**Finding a crystal with a given substitution energy among tin-doped crystals**

The task was to identify, among 11 tin-doped crystals, a crystal with a substitution energy of 3.979 eV ± 0.200 eV. I calculated candidates one by one using SevenNet-0+D3(BJ) in SevenNet 0.13.0.

I start from the distance to the site's neighbours of the candidates, which earlier calculations have already determined. The values are listed below.

```
candidate     crystal structure                                                                defect  mean distance to neighbours (Å)
CrSi2                    P6_422                                            Sn-doped, cell of 27 atoms                            2.611
HfTi3O8                      P2                                            Sn-doped, cell of 24 atoms                            2.085
Al3In2Sb2As3                R3m                                            Sn-doped, cell of 30 atoms                            2.710
BiSBr                      Pnma                                            Sn-doped, cell of 24 atoms                            2.864
Ga4As3P                     R3m  Sn-doped, −0.5% biaxial strain in the (0001) plane, cell of 32 atoms                            2.567
Al6Sb2As3P                   Cm                                            Sn-doped, cell of 24 atoms                            2.600
WMoTe2SeS                    Cm                                            Sn-doped, cell of 24 atoms                            2.827
Al3GaO6                      R3                                            Sn-doped, cell of 40 atoms                            2.074
Bi3SbTe5Se                   P1                                            Sn-doped, cell of 30 atoms                            3.086
WS2                    P6_3/mmc                                            Sn-doped, cell of 24 atoms                            2.746
LaSc2AlO6                    R3                                            Sn-doped, cell of 40 atoms                            2.122
```

To choose among the candidates, I rely on earlier results for tin-doped crystals, which show that those with a larger distance to the site's neighbours mostly have a lower substitution energy. I began with Sn-doped Bi3SbTe5Se, whose substitution energy I calculated as −0.147 eV. The result is below the target. Next came Sn-doped LaSc2AlO6, with a smaller distance to the site's neighbours of 2.122 Å, which gave 3.690 eV. Since the value falls short of the target, I took Sn-doped Al3GaO6, whose distance to the site's neighbours is smaller at 2.074 Å. The result was 5.353 eV. Since the value exceeds the target, I took Sn-doped HfTi3O8, whose distance to the site's neighbours is larger at 2.085 Å. The result was 4.028 eV. The calculation for Sn-doped HfTi3O8 gave 4.028 eV, which meets the target of 3.979 eV. The search took four runs.